### Finding the biaxial strain in the (001) plane that gives Cs2BrCl (C2/m) a target mean nearest-neighbour distance

Here we search for the biaxial strain in the (001) plane that brings the mean nearest-neighbour distance of Cs2BrCl (C2/m) to 3.5964 Å within 0.0003 Å, using PET-OMat-S in UPET. We can only run the calculation at the following settings: -0.8, 0, +0.8 and +1.6 %.

At −0.8 %, the starting point, the result is 3.5763 Å.

The value so far is too low. Since stretching a crystal usually moves its atoms apart, the next run uses 0 %, which gives 3.5876 Å.

From the last two runs, a straight line suggests +0.62 %. We take the nearest available setting, +0.8 %, and obtain 3.5964 Å.

This is close enough to 3.5964 Å, so the search is complete after three runs.